# Finding the biaxial strain in the (001) plane at which GeSnO4 (Cmmm) reaches a target band gap

To find the biaxial strain in the (001) plane that gives GeSnO4 (Cmmm) a band gap of 3.27 eV (within 0.02 eV), I ran a series of PBE0@PBE calculations in GPAW 26.7.0. For the structures themselves, a relaxation with PBEsol was done first, and these calculations start from it. Of all the settings one might want, only -2, -1, 0, +1 and +2 % can actually be computed.

At -2 % the result is 3.74 eV. At an end of the range, the first value was too high. There is nothing further out to try, so the search steps inward to 0 %, where the value is 3.49 eV. From a straight line through the two most recent results, the target should be at about +1.8 %. The run at +2 %, as close as possible to that, gives 3.27 eV. That is within tolerance of the target, so the search stops here.